The biaxial strain in the (001) plane at which MgW (Cmmm) reaches a target mean nearest-neighbour distance

The question here is which biaxial strain in the (001) plane sets the mean nearest-neighbour distance of MgW (Cmmm) to 2.7169 Å, within 0.0040 Å, and we answer it with PBEsol calculations in VASP. Only the settings -1.5, -0.75, 0, +0.75 and +1.5 % are open to calculation.

The first run, at 0 %, gives 2.6985 Å. So far the result is too low, and stretching a crystal usually moves its atoms apart. The search therefore continues with +0.75 % and obtains 2.7188 Å. With this value inside the tolerance, no further run is needed.